Let's find a crystal among 14 crystals of three elements whose shear modulus is 58 GPa, within 3 GPa. We run UPET with PET-OMat-S on one candidate at a time.

We start from what earlier calculations tell us about the volume per atom of each candidate:

```
candidate,structure,volume per atom (Å³)
AgPtW2,Pmm2,16.0
BaNbO3,cubic perovskite,14.3
Ni2RuSi6,I4/mmm,13.9
HfMoN2,P-6,11.6
TiCo2Mo,Heusler,13.5
Mn3HgTe4,P-3m1,26.9
Os4Si3Ge,R3,14.1
Y2InN3,C2/m,14.2
NiSnAs2,R3m,23.4
HfPbO3,cubic perovskite,14.3
Al2GaP3,Imm2,20.9
HfNb4C3,P6_3/mmc,13.9
Ge3SnPb2,I-4m2,32.3
VCoSn,half-Heusler,16.3
```

For crystals of three elements, earlier results suggest that a larger volume per atom mostly goes with a lower shear modulus. That tells us which candidate to try.

First up is HfNb4C3, with a shear modulus of 70 GPa. The result exceeds the target. The next choice, VCoSn, has a larger volume per atom of 16.3 Å³ and gives 46 GPa. This is below the target. The next crystal is Y2InN3, whose volume per atom of 14.2 Å³ is smaller. It gives 80 GPa. The linear estimate from the last two results is a volume per atom of about 15.6 Å³. We take AgPtW2 (16.0 Å³), the closest one left, and get 57 GPa. So this crystal is the one we wanted, and we are done.